### Finding the biaxial strain in the (001) plane that gives ZrTaPb2O6 (P4/mmm) a wanted density

At which biaxial strain in the (001) plane does the density of ZrTaPb2O6 (P4/mmm) reach 9.529 g/cm³, within 0.010 g/cm³? To answer this, calculations with r2SCAN in VASP are run at several settings. For this question we are restricted to runs at -2.25, -1.5, -0.75 and 0 %.

The first run, at 0 %, gives 9.336 g/cm³. The result up to this point is too low. It is known that stretching a crystal usually lowers its density, so the setting has to be shifted accordingly, and with -0.75 % the calculation gives 9.431 g/cm³.

The linear estimate based on the two most recent runs is about -1.52 %. Since -1.5 % is the nearest setting available, we calculate there and find 9.527 g/cm³. This lies within the tolerance of the target, so the search ends here.